**Finding the biaxial strain in the (0001) plane that gives InAgO2 (R-3m) the wanted maximum zone-centre phonon frequency without LO shift**

Here's a search for the biaxial strain in the (0001) plane at which InAgO2 (R-3m) has a maximum zone-centre phonon frequency without LO shift of 594.7 cm⁻¹ (tolerance 0.8 cm⁻¹). All runs are PBEsol, done in VASP. For reference, the setup only allows runs at 0, +1.2, +2.4 and +3.6 %.

First run: 0 %, giving 600.8 cm⁻¹. Since the first run used an extreme setting and its value was too high, the search can only move one way from there. The next run, with +2.4 %, gave 589.7 cm⁻¹. Drawing a straight line through the last two results puts the target at roughly +1.3 %. The closest available setting, +1.2 %, gives 595.1 cm⁻¹. This one is inside the tolerance, which ends the search.